The question is which of 13 point defects in crystals that contain tin has a change in volume per atom of -2.8 %, within 0.1 %. The change in volume per atom is calculated for one candidate at a time with PBE+D3(BJ) in GPAW. Earlier calculations provide the distance to the site's neighbours for all candidates. These values are collected below.

| candidate | crystal structure | defect | mean distance to neighbours (Å) |
|---|---|---|---|
| PtSn3Se8 | P2/m | Sb-doped, cell of 24 atoms | 2.77 |
| TiSnSeS3 | P3m1 | Te-doped, cell of 24 atoms | 2.80 |
| ReMoSn2S8 | Pmm2 | Bi-doped, cell of 24 atoms | 2.73 |
| GeSnSe3S | P3m1 | Ta-doped, −1.6% biaxial strain in the (0001) plane, cell of 24 atoms | 2.53 |
| Zr2Sn2SeS7 | P3m1 | Ga-doped, cell of 36 atoms | 2.49 |
| Sn4Se7S | P3m1 | I-doped, cell of 36 atoms | 3.08 |
| TaSnSe4 | P-3m1 | 25% Nb | 2.63 |
| TiSn2Se6 | P-3m1 | Bi-doped, cell of 36 atoms | 2.82 |
| ZrHf2SnS8 | P2/m | Bi-doped, cell of 24 atoms | 2.69 |
| Sn4Se5S3 | Cm | Br-doped, cell of 24 atoms | 2.89 |
| TiSn3Se8 | P-3m1 | Bi-doped, cell of 36 atoms | 2.84 |
| Sn2Se3S | P3m1 | Bi-doped, cell of 24 atoms | 2.87 |
| Sn4Se3S5 | Cm | Sb-doped, cell of 24 atoms | 2.99 |

For point defects in crystals that contain tin, previous calculations indicate that the change in volume per atom is mostly larger where the distance to the site's neighbours is larger. The candidates are selected on this basis.

The first calculation, for Bi-doped TiSn2Se6, yields a change in volume per atom of 0.5 %.

This is too high, so a crystal with a smaller distance to the site's neighbours is taken next: Ga-doped Zr2Sn2SeS7, with a distance to the site's neighbours of 2.49 Å. It gives -2.8 %.

This is the crystal that was looked for, and the search stops here.